Crystals that contain arsenic screened for a prescribed transverse speed of sound

The aim is to identify which of 11 crystals that contain arsenic has a transverse speed of sound of 2.12 km/s within 0.05 km/s. Candidates are calculated one after another with PET-OMAD-S in UPET 0.3.1.

The following table gives the known mean atomic mass of every candidate.

| candidate | structure | mean atomic mass (u) |
|---|---|---|
| Al8Sb7As | Fmm2 | 71.44 |
| Ga7AsN6 | R3m | 46.22 |
| Nb6As5P | C2 | 80.25 |
| Al3SbAs3P | Pm | 57.31 |
| GaIn2As3 | P3m1 | 87.35 |
| AlIn4AsP4 | R3m | 68.51 |
| In7SbAs5P | R3m | 95.08 |
| LaSb2As3 | P-6m2 | 101.20 |
| MoAs | I4_1md | 85.44 |
| Nb2BAs | P6_3/mmc | 67.89 |
| AlBAs2 | R3m | 46.91 |

The choice of candidates is guided by earlier results for crystals that contain arsenic, in which a higher mean atomic mass mostly goes with a lower transverse speed of sound. The calculation of MoAs is carried out first and gives 2.77 km/s. This result is above the target, so a crystal with a higher mean atomic mass is taken next: LaSb2As3, whose mean atomic mass is 101.20 u. It gives 1.96 km/s. A linear estimate from the last two results places the target near a mean atomic mass of 98.09 u. The closest remaining candidate is In7SbAs5P, at 95.08 u, which yields 2.11 km/s. With this result inside the tolerance, the crystal is identified as the one sought, after three runs.